Which of these 11 crystals that contain gallium has a band gap of 2.2 eV, within 0.1 eV? The band gap is calculated with PW91 in SIESTA, one candidate at a time. The crystal structures were relaxed with PBE before these calculations. For every candidate, the mean atomic mass is known in advance. Here it is:

| candidate | structure | mean atomic mass (u) |
|---|---|---|
| AlGaIn2P4 | Pc | 56.28 |
| YAlGaN3 | Cm | 37.94 |
| AlGa3O6 | Cm | 33.21 |
| La2AlGa3Ni2 | Cmmm | 78.92 |
| YScGaN3 | P3m1 | 40.93 |
| AlGa4As5 | Cm | 68.05 |
| GaCuS2 | Pmn2_1 | 49.35 |
| Al5Ga2BN8 | P3m1 | 24.83 |
| ScGa3In2N6 | Cm | 47.32 |
| Sc3AlGaN5 | Imm2 | 30.16 |
| GaCuO2 | P3m1 | 41.32 |

Among crystals that contain gallium, a higher mean atomic mass has mostly gone with a smaller band gap in earlier results. That is a useful guide for picking the next candidate. The search starts with GaCuO2, which gives 0.0 eV. Too low. Moving to a lower mean atomic mass, the next choice is Al5Ga2BN8 (24.83 u), which yields 3.0 eV. Drawing a straight line through the two latest results, the target should lie near a mean atomic mass of 29.23 u. The closest remaining candidate is Sc3AlGaN5 (30.16 u), which yields 0.9 eV. Here the search comes to an end. Going by the rule that guided it and the results in hand, the crystal being sought would have a mean atomic mass between 24.83 u and 30.16 u. None of the candidates still untried falls there. For reference, the closest result was 3.0 eV, obtained for Al5Ga2BN8.